The task is to determine the share of Se replaced by S that brings the maximum zone-centre vibration frequency of PbSe (rock salt) to 97 cm⁻¹ within 1 cm⁻¹. All runs use PBE in CP2K. The accessible settings are limited to 0, 25, 50, 75 and 100 %.

The first run, at 25 %, gives 89 cm⁻¹. This is below the target. One run does not show which direction to go, so a second run is made at 50 %. It gives 97 cm⁻¹. The result meets the target of 97 cm⁻¹ within tolerance. The search ends after two runs.